At which biaxial strain in the (001) plane does the volume per atom of Li2S (antifluorite) come to 15.31 Å³, within 0.05 Å³? Calculations with WC in SIESTA 5.4.2 answer this. Runs are available only at the following settings: -2, -1, 0, +1 and +2 %.

The first calculation is done at 0 % and comes out at 15.59 Å³. So far the result is too high. It is known that stretching a crystal usually gives it more volume, which points the search toward -2 %. That run gives 15.10 Å³.

The last two runs, joined by a straight line, give an estimate of about -1.1 %. The next run therefore goes to -1 %, the nearest available setting, giving 15.34 Å³. That falls within the tolerance, which completes the search in three runs.